# Search among crystals that contain gallium for a crystal with the wanted maximum atomic spin moment

Among 9 crystals that contain gallium, we look for one whose maximum atomic spin moment equals 2.6 μB, within 0.2 μB, calculating one candidate after another with PBE+U in VASP 6.6.1. The table below collects the volume per atom of the candidates from earlier calculations.

```json
[
  {"candidate": "Mg2Mn9GaO16", "structure": "R3m", "volume per atom (Å³)": 11.44},
  {"candidate": "Mn2Zn2Ga2O7", "structure": "P6_3/mmc", "volume per atom (Å³)": 12.25},
  {"candidate": "Sr3CrGa2O8", "structure": "P2_1", "volume per atom (Å³)": 13.06},
  {"candidate": "Gd2GaTc", "structure": "P6_3cm", "volume per atom (Å³)": 22.74},
  {"candidate": "GdGa9Co3", "structure": "R32", "volume per atom (Å³)": 16.31},
  {"candidate": "Sr2GaFeF9", "structure": "P2_1", "volume per atom (Å³)": 14.55},
  {"candidate": "AlGaCo2O5", "structure": "P6_3/mmc", "volume per atom (Å³)": 11.02},
  {"candidate": "Gd12AlGaCo4", "structure": "Immm", "volume per atom (Å³)": 25.55},
  {"candidate": "Eu2Ga10AgSi2", "structure": "P4/nbm", "volume per atom (Å³)": 20.49}
]
```

Earlier results for crystals that contain gallium show that those with a larger volume per atom mostly have a larger maximum atomic spin moment. This guides the choice of the next candidate.

For the first candidate, GdGa9Co3, the calculation yields a maximum atomic spin moment of 6.9 μB. Too high, so we turn to AlGaCo2O5, whose volume per atom of 11.02 Å³ is smaller. It gives 2.7 μB. This crystal is the one the search looks for, so the search ends here.